The electron affinity of ZnCd3Se2S2 (R3m) depends on the thickness of a film with (11-20) faces. Using PBE+D3 in SIESTA, we search for the setting that brings it to 4.01 eV, within 0.02 eV. The crystal structures had been relaxed with PBEsol before these calculations. Each run must use one of the following settings: 4.1, 6.2, 8.2 and 10.3 Å.

Starting at 6.2 Å, the value comes out as 3.81 eV.
The value is below the target, and one run alone does not indicate the direction of change. A second run at 8.2 Å gives 4.01 eV.
Since this is within the tolerance, the search is complete.